**Search over strain along [1-100] under uniaxial stress for a target minimum direct gap of GaSe (P-6m2)**

Which strain along [1-100] under uniaxial stress gives GaSe (P-6m2) a minimum direct gap of 2.081 eV within 0.020 eV? Calculations with N12-SX in VASP 6.6.1 answer this. The calculations start from structures that had already been relaxed with HSE06+D3. No settings other than -3.6, -2.4, -1.2 and 0 % can be run.

The search begins at 0 %, with a result of 1.958 eV. Too low a value from the first run, made at the outermost setting, leaves one side to search. Running −2.4 % next yields 2.199 eV. A linear estimate from the last two points gives about −1.2 %. The closest setting available, −1.2 %, gives 2.082 eV. This meets the target within the tolerance, which ends the search.